Target volume per atom for In3As2P (P3m1): scan of strain along [0001] under uniaxial stress

The volume per atom of In3As2P (P3m1) is to reach 27.60 Å³ within 0.02 Å³. The strain along [0001] under uniaxial stress needed is found by calculations with GFN1-xTB in tblite. The available settings are limited to -2, -1, 0, +1 and +2 %.

The first run, at 0 %, gives 27.51 Å³. The result is too low, and stretching a crystal usually gives it more volume. The search therefore continues with +2 %, giving 27.71 Å³. A straight line through the last two runs reaches the target at about +0.9 %. The nearest available setting, +1 %, gives 27.61 Å³. The search is complete after three runs, as this result lies within tolerance.

Each run above, listed in sequence:

| strain (%) | volume per atom (Å³) |
|---|---|
| 0 | 27.51 |
| 2 | 27.71 |
| 1 | 27.61 |